# The share of Ga replaced by In at which Ga3AsP2 (Cmc2_1) reaches a target density

For Ga3AsP2 (Cmc2_1), we search for the share of Ga replaced by In that gives a density of 4.598 g/cm³ within 0.020 g/cm³. The calculations use PBEsol in VASP. Calculations are possible at 0, 16.7, 66.7, 83.3 and 100 % and at no intermediate or further settings.

We start at 100 % and obtain 5.068 g/cm³. A first result above the target at the outermost setting leaves only one direction open. The search therefore turns to 83.3 % and finds 5.021 g/cm³. This moves toward the target without reaching it, so the next run lies further on, at 16.7 %. It gives 4.701 g/cm³. The last step goes the right way but not far enough, so we continue to 0 % and obtain 4.589 g/cm³. With this value inside the tolerance, no further run is needed. By interpolation, we estimate that exactly 4.598 g/cm³ lies at about 1.3 %.